Search over biaxial strain in the (100) plane for a set maximum atomic spin moment of Sr2CoNiO6 (P4/mmm)

The question is which biaxial strain in the (100) plane brings the maximum atomic spin moment of Sr2CoNiO6 (P4/mmm) to 1.78 μB, within 0.01 μB. Calculations with PBEsol in VASP answer it. Runs are possible only at -3.6, -2.4, -1.2 and 0 %.

The first run, at 0 %, gives 1.83 μB. The first setting lay at the edge of the range. The resulting value was too high. The search could only continue in one direction. It continued with -1.2 %. The value there is 1.81 μB. The last step went the right way, but not far enough. The next run goes further, to -2.4 %. It gives 1.78 μB. This matches the target within the tolerance. The search ends here.